Which of 12 crystals that contain magnesium has a band gap of 1.79 eV within 0.09 eV? Band gap is calculated one candidate at a time with PBEsol in GPAW. The structures used had been relaxed with LDA. Mean atomic mass, already known, for each candidate:

| candidate | structure | mean atomic mass (u) |
|---|---|---|
| MgZnO2 | P3m1 | 30.42 |
| MgMn2S4 | spinel | 37.49 |
| MgV2O6 | C2/m | 24.69 |
| MgCuHg | Imma | 96.15 |
| MgZnO2 | Cm | 30.42 |
| MgZn3Sn2Se6 | P31m | 77.64 |
| MgCuAg | Imma | 65.24 |
| MgZn2CdO4 | Pm | 41.43 |
| MgZn2CdO4 | P-4m2 | 41.43 |
| MgAg2Pt2Pb | Imm2 | 139.57 |
| MgZn3Pb2Se6 | P31m | 92.39 |
| MgVPO6 | Cm | 22.47 |

For crystals that contain magnesium, earlier results link a higher mean atomic mass mostly to a smaller band gap. The choice of candidates follows this. First candidate: MgZn2CdO4 (P-4m2), 0.69 eV. Since the target is undershot, the next candidate is MgV2O6, whose mean atomic mass is lower at 24.69 u, and it returns 2.48 eV. The value is above the target, so the next candidate has a higher mean atomic mass. This is MgMn2S4 (37.49 u), which gives 0.00 eV. Since the result falls short, the next pick has a lower mean atomic mass: MgZnO2 (P3m1) at 30.42 u, yielding 1.74 eV. Match found after four runs: this crystal meets 1.79 eV within tolerance.